Uniaxial strain along x as a control on the shortest interatomic distance of GaCuSe2 (chalcopyrite)

For GaCuSe2 (chalcopyrite), the goal is a shortest interatomic distance of 2.436 Å within 0.001 Å, and the uniaxial strain along x that gives it is sought through PBE calculations in the unnamed code. The available settings were limited to 0, +0.75, +2.25 and +3 %.

With the setting at +3 %, the first result is 2.457 Å.

It is known that stretching a crystal usually moves its atoms apart. With the current value too high, this points to +0.75 %, and the result there is 2.436 Å.

That result lies close enough to 2.436 Å, so no further run is needed.